Finding the biaxial strain in the (001) plane at which CoNi2Si6 (Immm) reaches a target mean nearest-neighbour distance

We determine at what biaxial strain in the (001) plane the mean nearest-neighbour distance of CoNi2Si6 (Immm) comes to 2.267 Å within a tolerance of 0.003 Å. The calculations are carried out with LDA in VASP. Within the present set of calculations, the setting can take only the values -2.4, -1.6, -0.8 and 0 %, and values in between are not accessible.

At 0 %, the starting point of the search, the result is 2.290 Å. As the current result is too high and stretching a crystal usually moves its atoms apart, the search continues on the side this indicates, with −1.6 %. That run gives 2.275 Å. Fitting a straight line to the last two results suggests a setting of about −2.45 %. The run at −2.4 %, which is closest to this estimate, gives 2.262 Å. No setting reaches the target of 2.267 Å within the tolerance. The results for the neighbouring settings −2.4 % and −1.6 % lie on either side of it, and −2.4 %, with 2.262 Å, is the closer one. A straight line through both results crosses the target at approximately −2.09 %.